Finding the strain along [001] under uniaxial stress that gives LiZnFe2As2 (P4mm) the wanted maximum zone-centre phonon frequency without LO shift

The goal is a maximum zone-centre phonon frequency without LO shift of 393.40 cm⁻¹ for LiZnFe2As2 (P4mm), within 2.00 cm⁻¹. We change the strain along [001] under uniaxial stress and calculate the maximum zone-centre phonon frequency without LO shift with PBE, using GPAW. Only the settings -1, 0, +1 and +2 % can be used for the runs.

Run 1 is at +2 %. We get 382.38 cm⁻¹. The result of the first run, at an end setting, is too low. This leaves settings on one side only. So +1 % is the next choice. It gives 393.92 cm⁻¹. This is close enough to 393.40 cm⁻¹. We stop after two runs. An interpolation between the runs puts exactly 393.40 cm⁻¹ at about +1.05 %.